The target was a mean nearest-neighbour distance of 2.4320 Å for CrSBr (single layer), within 0.0070 Å, reached by varying the share of Cr replaced by Co. The calculations used PBE in Quantum ESPRESSO. Runs were possible only at 0, 25, 50, 75 and 100 %.

A first calculation at 25 % returned 2.3765 Å. Since the result was too low and the direction was not yet known, a run at 50 % was added. It returned 2.3422 Å. The direction was wrong, so the search turned to 0 %, which gave 2.4323 Å. This was close enough to 2.4320 Å to end the search. In total it took three runs. An interpolation between the runs placed an exact value of 2.4320 Å at about 0.1 %.